Which of 10 bismuth-doped crystals has a change in volume per atom of 4.42 %, within 0.20 %? Candidates are calculated one after another with PBE in the unnamed code.

Each candidate's distance to the site's neighbours, taken from earlier calculations, is shown in the following table.

<table>
<tr><th>candidate</th><th>crystal structure</th><th>defect</th><th>mean distance to neighbours (Å)</th></tr>
<tr><td>ZrHfSi2O8</td><td>I-4m2</td><td>Bi-doped, cell of 48 atoms</td><td>2.3262</td></tr>
<tr><td>Sn3Te2S</td><td>P-3m1</td><td>Bi-doped, cell of 24 atoms</td><td>3.1975</td></tr>
<tr><td>NbVZnCdO7</td><td>P1</td><td>Bi-doped, cell of 44 atoms</td><td>2.3652</td></tr>
<tr><td>Te</td><td>P3_221</td><td>Bi-doped, cell of 27 atoms</td><td>3.0335</td></tr>
<tr><td>Cd2GeSnO6</td><td>R3</td><td>Bi-doped, cell of 40 atoms</td><td>2.1820</td></tr>
<tr><td>MgCd4Te4S</td><td>Cm</td><td>Bi-doped, cell of 50 atoms</td><td>2.8663</td></tr>
<tr><td>MgCdSn2O6</td><td>R3</td><td>Bi-doped, cell of 40 atoms</td><td>2.2521</td></tr>
<tr><td>Zn3Cd8HgSe10S2</td><td>P1</td><td>Bi-doped, cell of 24 atoms</td><td>2.7827</td></tr>
<tr><td>K2CdSiSe4</td><td>I-4</td><td>Bi-doped, cell of 32 atoms</td><td>2.9392</td></tr>
<tr><td>Ca3PbF8</td><td>P4/mmm</td><td>Bi-doped, cell of 48 atoms</td><td>2.5241</td></tr>
</table>

For bismuth-doped crystals, earlier results show that the change in volume per atom is mostly smaller where the distance to the site's neighbours is larger. This rule guides which candidate comes next.

Starting with Bi-doped Ca3PbF8 gives -0.22 %. Since the result falls short of the target, Bi-doped Cd2GeSnO6 follows, its distance to the site's neighbours being smaller at 2.1820 Å. The result is 5.17 %. Joining the two latest results by a straight line points to a distance to the site's neighbours of roughly 2.2296 Å. Bi-doped MgCdSn2O6, with 2.2521 Å, is nearest among those left and yields 1.90 %. No match was found. Judging by the results gathered and the rule used to steer the search, the expected distance to the site's neighbours lies between 2.1820 Å and 2.2521 Å, but none of the candidates not yet tried falls within it. Of the crystals computed, Bi-doped Cd2GeSnO6 came closest, at 5.17 %.